Finding the strain along [010] under uniaxial stress at which CoNi6PtSi4 (Pm) reaches a target mean nearest-neighbour distance

Calculations with PBE in VASP 6.6.1 were used to determine the strain along [010] under uniaxial stress at which CoNi6PtSi4 (Pm) attains a mean nearest-neighbour distance of 2.330 Å, within 0.001 Å. Within this study, runs can be made at -0.8, 0, +0.8 and +1.6 % and at no other setting.

We started at -0.8 %, which gives 2.321 Å. At this stage the result was too low. It is known that stretching a crystal usually moves its atoms apart, so +0.8 % was chosen next, giving 2.327 Å.

A straight line through the last two runs reaches the target at about +1.60 %. The nearest available setting, +1.6 %, gives 2.330 Å. The target is thus reached at +1.6 %, with 2.330 Å, after three runs.

The runs described above are listed below in the order in which they were performed.

```
strain (%)  mean nearest-neighbour distance (Å)
-0.8                                      2.321
0.8                                       2.327
1.6                                       2.330
```